The effective electron mass of TiRuO3 (R3c) should come to 1.38 mₑ (tolerance 0.01 mₑ). The pressure is varied, and each setting is calculated with r2SCAN in GPAW 26.7.0. Calculations are limited to 0, 2.5, 5 and 7.5 GPa.

Run 1, at 0 GPa, yields 1.43 mₑ. First run used the outermost setting, and the value was too high. That leaves settings on one side only. Next: 2.5 GPa, which gives 1.38 mₑ. That is within the tolerance of the target, so the search stops here.